Biaxial strain in the (001) plane needed for a chosen mean nearest-neighbour distance in CoPtSi2 (Pmc2_1)

Which biaxial strain in the (001) plane brings the mean nearest-neighbour distance of CoPtSi2 (Pmc2_1) to 2.308 Å within 0.001 Å? Runs with PBEsol in GPAW 26.7.0 answer this. We can only run the calculations at 0, +0.75, +1.5 and +2.25 %.

A first calculation at 0 % returns 2.296 Å. The current value is too low, and stretching a crystal usually moves its atoms apart. We therefore try +0.75 % and get 2.302 Å.

From the last two runs, a straight line hits the target at roughly +1.50 %. At +1.5 %, the closest setting, the result is 2.308 Å. That matches 2.308 Å within the tolerance, and the search is done.